The aim is to find which of 11 crystals that contain rubidium has a band gap of 1.33 eV, within 0.08 eV. The band gap is calculated for one candidate at a time, with LDA in SIESTA 5.4.2. The candidates are listed below together with their volume per atom. Each value is taken from earlier calculations.

| candidate | structure | volume per atom (Å³) |
|---|---|---|
| RbY2AgF8 | P2/m | 14.7 |
| RbLiSe | P4/nmm | 24.5 |
| RbMg2AsSe | I-4m2 | 31.1 |
| RbNaPb2Br6 | P4/mmm | 38.8 |
| Rb2TaNbO6 | Fm-3m | 12.8 |
| RbLiO | P6_3/mmc | 14.5 |
| Rb3Ge3I6Br2Cl | Cm | 34.9 |
| RbTiSeO | Pmm2 | 23.8 |
| RbBiS2 | R-3m | 27.5 |
| RbYS2 | R-3m | 25.6 |
| Cs3Rb3Au2Ge8 | Pmm2 | 32.0 |

Within crystals that contain rubidium, earlier results show a trend. Those whose volume per atom is larger mostly have a band gap that is smaller. This trend guides which candidate is taken next. Beginning with RbY2AgF8, the calculated band gap is 2.84 eV. The result is above the target. The next candidate, RbBiS2, has a larger volume per atom of 27.5 Å³ and gives 1.30 eV. The result meets the target of 1.33 eV within the tolerance. This crystal is the one sought, and the search ends after two runs.